# Crystals that contain potassium screened by minimum direct gap

Among 13 crystals that contain potassium, one with a minimum direct gap of 3.8 eV, within 0.2 eV, was sought. Each candidate was calculated in turn with HSE06@PBE in GPAW. The crystal structures had been relaxed with LDA before these calculations. Known values of mean atomic mass for the candidates are listed below.

| candidate | mean atomic mass (u) |
|---|---|
| K2TeCl6 (Fm-3m) | 46.5 |
| RbKSn2O3 (R-3m) | 58.6 |
| K2TaNbO6 (R3m) | 44.8 |
| K2Pb2Se5 (C2/c) | 98.6 |
| K2ICl (R-3m) | 60.1 |
| K5AuSbP (P6_3mc) | 68.1 |
| KLaSn2O6 (P4/mmm) | 51.1 |
| KF (rock salt) | 29.0 |
| K2S (P6_3/mmc) | 36.8 |
| K4BrCl3 (Pmmm) | 42.8 |
| K2WSnF12 (Cmmm) | 38.0 |
| KMgSb (P4/nmm) | 61.7 |
| K2PtBr6 (Fm-3m) | 83.6 |

Earlier results for crystals that contain potassium showed that those with a higher mean atomic mass mostly had a smaller minimum direct gap. This guided the choice of candidates.

The first calculation, for KF, gave a minimum direct gap of 8.9 eV. The result was above the target, and the next candidate was chosen with a higher mean atomic mass. This was K5AuSbP (68.1 u), which gave 1.4 eV. From the last two results, a straight line pointed to a mean atomic mass of about 55.6 u. The remaining crystal closest to this was RbKSn2O3, with 58.6 u. Its result was 1.5 eV. Since the value was too low, K2WSnF12 was calculated next, as its mean atomic mass of 38.0 u was lower. The result was 4.8 eV. A straight line through the last two results put the target at a mean atomic mass of about 44.2 u. Of the crystals left, K2TaNbO6 came nearest (44.8 u), and it gave 3.8 eV. With this, the crystal matching 3.8 eV had been found, after five runs.